Selecting from crystals of space group P6_3mc by maximum zone-centre phonon frequency without LO shift

Which of 11 crystals of space group P6_3mc reaches a maximum zone-centre phonon frequency without LO shift of 348 cm⁻¹, within 20 cm⁻¹? We answer this with r2SCAN in GPAW 26.7.0, calculating one candidate at a time.

The following table lists the volume per atom for each candidate, taken from earlier calculations.

| candidate | volume per atom (Å³) |
|---|---|
| GeC | 11.946 |
| ZnCdSe2 | 25.587 |
| ZnHgS2 | 22.623 |
| Cd2SeS | 26.985 |
| Ge3C | 17.163 |
| HgS | 26.311 |
| ZnPbSe2 | 29.783 |
| ZnHgSe2 | 26.018 |
| ZnTe | 28.253 |
| Hg2SeS | 28.049 |
| Hg2TeS | 30.812 |

For crystals of space group P6_3mc, earlier results link a larger volume per atom to a lower maximum zone-centre phonon frequency without LO shift in most cases, and the choice of the next candidate follows this trend.

Cd2SeS comes first and gives a maximum zone-centre phonon frequency without LO shift of 290 cm⁻¹.

That is too low, so the next candidate has a smaller volume per atom: ZnCdSe2, at 25.587 Å³. It gives 233 cm⁻¹.

With ZnCdSe2, the value moves away from the target, which shows that the volume per atom is not the only factor at work. To raise the value, the next candidate is Ge3C, with a smaller volume per atom of 17.163 Å³. It gives 641 cm⁻¹.

A linear estimate from the last two results places the target near a volume per atom of 23.213 Å³. The closest remaining candidate is ZnHgS2, at 22.623 Å³, which yields 337 cm⁻¹.

With this result inside the tolerance, the search is complete.